Finding the strain along [001] under uniaxial stress for a target volume per atom in BaTe (rock salt)

The task is to find the strain along [001] under uniaxial stress that gives BaTe (rock salt) a volume per atom of 41.398 Å³. The result may differ from the target by 0.060 Å³. Each run uses LDA in GPAW 26.7.0. The available settings are limited to 0, +1.2, +2.4 and +3.6 %.

We begin with a run at 0 %. This gives 40.633 Å³. The last value was too low. It is known that stretching a crystal usually gives it more volume. We therefore try +1.2 %. With this setting the result is 41.034 Å³. The last two runs define a straight line. That line meets the target at about +2.3 %. The next run is at the nearest available setting, +2.4 %, and gives 41.432 Å³. That meets the target of 41.398 Å³. No further runs are needed.

The following table collects every run described so far. The rows follow the order of the calculations.

```
strain (%)  volume per atom (Å³)
0                         40.633
1.2                       41.034
2.4                       41.432
```